Crystals of space group R3m with a chosen band gap

Using VASP with HSE06, the band gap is calculated for one of 13 crystals of space group R3m after another, until one comes within 0.1 eV of 3.7 eV. Before these calculations, all structures had been relaxed with LDA. The table below gives the known mean atomic mass for each candidate.

```
candidate	mean atomic mass (u)
Al2SbAs	62.66
Sb3As	110.05
NaAlSeS	40.25
Al3Ga2As5	59.50
Al3Ga2P5	37.53
Al3Ga2Sb5	82.92
ZnCdTeSe	96.09
ZnS	48.72
ScZnInO4	41.31
AlGa4Sb5	91.47
NaYAsBr	66.68
Zn2Cd2TeSe3	90.01
SbAs	98.34
```

As a guide, earlier results show that crystals of space group R3m with a higher mean atomic mass mostly have a smaller band gap. A first calculation for NaYAsBr yields a band gap of 2.7 eV. Too low. Moving to a lower mean atomic mass, the next choice is ZnS (48.72 u), which yields 3.7 eV. The result falls within the tolerance, so this crystal is the answer and no more candidates need checking.